Picking a crystal from gold-doped crystals by its substitution energy

This search aims to find which of 11 gold-doped crystals reaches a substitution energy of 1.666 eV, to within 0.100 eV. The calculations use PET-MAD-S 1.6 in UPET, one crystal after another.

The table below gathers the distance to the site's neighbours of each candidate, taken from earlier calculations.

| candidate | crystal structure | defect | mean distance to neighbours (Å) |
|---|---|---|---|
| VIr3 | I4/mmm | Au-doped, cell of 32 atoms | 2.755 |
| ZnCdO2 | R-3m | Au-doped, cell of 28 atoms | 2.264 |
| CuAg4PdSn2 | Pm | Au-doped, cell of 32 atoms | 2.960 |
| Cu2ZnSnS4 | I-4 | Au-doped, cell of 32 atoms | 2.442 |
| Mg3CuO4 | Pm-3m | Au-doped, cell of 32 atoms | 2.277 |
| Li4In2CdPd | R3m | Au-doped, cell of 32 atoms | 2.996 |
| Pt2MoSi3 | Pmc2_1 | Au-doped, cell of 24 atoms | 2.539 |
| NiRuSi4 | P4/mmm | Au-doped, cell of 24 atoms | 2.556 |
| Ge2SnTe2Se | Cm | Au-doped, cell of 24 atoms | 3.049 |
| Al4CuPt3 | R3 | Au-doped, cell of 32 atoms | 2.656 |
| TaCo2Ir | P4/mmm | Au-doped, cell of 32 atoms | 2.661 |

In earlier calculations on gold-doped crystals, a larger distance to the site's neighbours has mostly been accompanied by a lower substitution energy, which gives the search a sensible direction.

1. To start with, Au-doped CuAg4PdSn2 is calculated and gives 0.541 eV.
2. The value lies below the target. A smaller distance to the site's neighbours is needed, and Au-doped VIr3, with 2.755 Å, gives 1.099 eV.
3. On a linear estimate from the last two results, the target lies at a distance to the site's neighbours near 2.547 Å. Au-doped Pt2MoSi3, with 2.539 Å, is the closest of the remaining crystals and gives 1.634 eV.

That is within the tolerance, so this crystal is the one the search was looking for, found after three runs.